## Finding the strain along [010] under uniaxial stress that gives HgSnTeSe (Pmm2) a chosen volume per atom

Our task is to find the strain along [010] under uniaxial stress for which the volume per atom of HgSnTeSe (Pmm2) comes to 29.23 Å³, allowing a deviation of 0.01 Å³. The calculations are done with r2SCAN in GPAW 26.7.0. Keep in mind that the search is limited to the settings 0, +1.5, +3 and +4.5 %, because runs can only be carried out at these.

To start, we try 0 %, which gives 28.99 Å³. The result so far is too low. Since stretching a crystal usually gives it more volume, the next setting should lie on the side that corrects this, so we ran +1.5 %, which gave 29.07 Å³. The last two runs define a straight line, and it meets the target at about +4.5 %. Since +4.5 % is the nearest setting we can use, we run there and find 29.23 Å³. That is close enough to the target of 29.23 Å³, and no further runs were needed. In total the search took three runs.